Search among crystals of four elements for a target formation energy

This search looked for a formation energy of -0.413 eV/atom, within 0.080 eV/atom, among 10 crystals of four elements. The formation energy was computed candidate by candidate with PBEsol in GPAW 26.7.0.

Values of volume per atom for all candidates were available from earlier calculations and are tabulated below.

```
candidate    structure  volume per atom (Å³)
CdFeTeO           Pmmm                17.790
NiRu2Si2Ge      P4/mmm                12.354
MgCdHF3           Cmcm                12.459
TaNbCS            Imm2                13.166
AuPdSn4Sb4        C222                24.604
Ni2Ir2SiGe3         Pm                13.967
ZnCdW2O8            P2                11.682
GaAgTeS           P3m1                20.602
LuTi2BiO6       P4/mmm                11.762
MgCd5Te3Se3       P3m1                30.627
```

The search drew on earlier results for crystals of four elements, in which a larger volume per atom mostly coincided with a higher formation energy.

1. The search began with CdFeTeO, which gave 0.084 eV/atom.
2. Since the value exceeded the target, Ni2Ir2SiGe3 was chosen for its smaller volume per atom of 13.967 Å³. Its result was -0.448 eV/atom.

It matched -0.413 eV/atom within the tolerance, which identified it as the crystal looked for. The search took two runs.